Among 9 elemental crystals, we look for a product of resistivity and mean free path of 3.22 ×10⁻¹⁶ Ω m², within 0.20 ×10⁻¹⁶ Ω m². Calculations with PBE in SIESTA 5.4.2 test the candidates one after another. The structures were relaxed beforehand with PBEsol, a different method. The Fermi velocity of every candidate is known from earlier calculations. Here they are.

| candidate | structure | mean Fermi velocity (×10⁵ m/s) |
|---|---|---|
| Cu | fcc | 11.33 |
| W | bcc | 8.33 |
| La | fcc | 4.89 |
| Zn | hcp | 14.17 |
| Pt | fcc | 4.31 |
| V | bcc | 4.11 |
| Sn | I4_1/amd | 13.24 |
| Rh | fcc | 6.19 |
| Ir | fcc | 8.11 |

The choice is guided by earlier results. In elemental crystals, a higher Fermi velocity mostly comes with a larger product of resistivity and mean free path.

The search begins with Zn. It gives 9.50 ×10⁻¹⁶ Ω m².

The value is above the target. Next is La, with a lower Fermi velocity of 4.89 ×10⁵ m/s. It gives 7.08 ×10⁻¹⁶ Ω m².

That is too high. So a crystal with a lower Fermi velocity comes next: V, whose Fermi velocity is 4.11 ×10⁵ m/s. It gives 3.37 ×10⁻¹⁶ Ω m².

It meets the tolerance. This crystal is the answer, found after three runs.